Finding the biaxial strain in the (100) plane that gives Li4TaAlO6 (Amm2) a chosen band gap

We want the biaxial strain in the (100) plane at which Li4TaAlO6 (Amm2) has a band gap of 3.198 eV, within 0.008 eV. To find it, runs are made with PBEsol in Quantum ESPRESSO. A run may be requested at -3, -1.5, 0, +1.5 and +3 %, but not at any other setting.

At 0 %, the starting point, the result is 3.158 eV. Too low, then. Since one run alone does not indicate the direction, we make a second at −3 % and obtain 3.083 eV. A straight line through the last two runs reaches the target at about +1.6 %. The nearest available setting is +1.5 %, which gives 3.197 eV. Since this is close enough to 3.198 eV, the search ends at this point.